Locating the biaxial strain in the (0001) plane that yields a desired density for ScGeSbSe4 (R3m)

This section locates the biaxial strain in the (0001) plane at which the calculated density of ScGeSbSe4 (R3m) equals 5.275 g/cm³, within 0.008 g/cm³. All runs use r2SCAN+rVV10 in VASP 6.6.1. Runs can be carried out only at -0.8, 0, +0.8 and +1.6 %, with no intermediate settings.

The first run, at 0 %, gives 5.250 g/cm³. The value obtained so far is too low. It is known that stretching a crystal usually lowers its density, so the search moves to -0.8 % and obtains 5.289 g/cm³. The search ends without a matching setting. Adjacent settings -0.8 % and 0 % bracket the target of 5.275 g/cm³, yet both miss the tolerance. The nearer result belongs to -0.8 % (5.289 g/cm³), and interpolation gives an estimate of about -0.51 %.